So for H11C16N3 (P-1), we're looking for the pressure where the band gap comes out at 1.500 eV, within 0.010 eV. The runs are rVV10, done in VASP 6.6.1. The choices are 0, 1, 2, 3 and 4 GPa. Those are the only settings we can run.

Let's begin at 3 GPa. We get 1.459 eV.

We're below the target. Which way to move? One run can't say. So we try 1 GPa, and get 1.602 eV.

A linear estimate from the last two runs says about 2.4 GPa. Closest available is 2 GPa. It gives 1.526 eV.

Look at 2 GPa and 3 GPa. They are next to each other, and 1.500 eV lies between their results. But neither is within the tolerance. 2 GPa is closer, with 1.526 eV. If we join the two results with a straight line, we reach 1.500 eV at roughly 2.4 GPa.